Density of Al2Pt (antifluorite) as a function of biaxial strain in the (110) plane

Calculations with PBEsol, performed in the unnamed code, are used to determine the biaxial strain in the (110) plane at which Al2Pt (antifluorite) attains a density of 8.01 g/cm³, within 0.01 g/cm³. The admissible settings for a run are limited to 0, +0.8, +1.6 and +2.4 %.

A first calculation at 0 % gives a value of 8.07 g/cm³. At this stage the result was too high. It is known that stretching a crystal usually lowers its density. Accordingly, the search moved to +1.6 %, where the calculated value was 7.97 g/cm³.

A straight line through the last two runs reaches the target at about +0.96 %. The nearest available setting, +0.8 %, gives 8.01 g/cm³. As this is within the tolerance of the target value, no further runs were made. The search required three runs.

All calculations described above are summarized below in chronological order.

| strain (%) | density (g/cm³) |
|---|---|
| 0 | 8.07 |
| 1.6 | 7.97 |
| 0.8 | 8.01 |